Among 12 crystals of space group P3m1, a crystal with a mean nearest-neighbour distance within 0.0300 Å of 2.2128 Å is sought. Each candidate is calculated in turn with SevenNet-l3i5, using SevenNet 0.13.0. Each candidate's mean atomic mass is known beforehand and is given here.

| candidate | mean atomic mass (u) |
|---|---|
| TiAl3Pt | 65 |
| RbNaGeF6 | 33 |
| TiTaC | 80 |
| SiGe15 | 70 |
| TiSiC2 | 25 |
| Si5Sn7 | 81 |
| NbCrCN | 43 |
| BaSrMnSnO6 | 49 |
| LiGaO2 | 27 |
| Co5Au4Sn3 | 120 |
| In4Sb3As | 112 |
| HfSi7C8 | 29 |

For crystals of space group P3m1, earlier results indicate that the mean nearest-neighbour distance is mostly larger where the mean atomic mass is higher. The choice of candidates follows this. A first calculation for In4Sb3As gives 2.7973 Å. The value is too high, so we turn to BaSrMnSnO6, whose mean atomic mass is lower at 49 u. Its result is 2.1217 Å. A linear estimate from the last two results places the target near a mean atomic mass of 57 u. The closest remaining candidate is TiAl3Pt, at 65 u, with 2.5906 Å. For the target of 2.2128 Å, the computed values and the search rule place the required mean atomic mass between 49 u and 65 u. No remaining candidate has mean atomic mass in this range, so the search was stopped after three runs. The nearest value obtained was 2.1217 Å, for BaSrMnSnO6.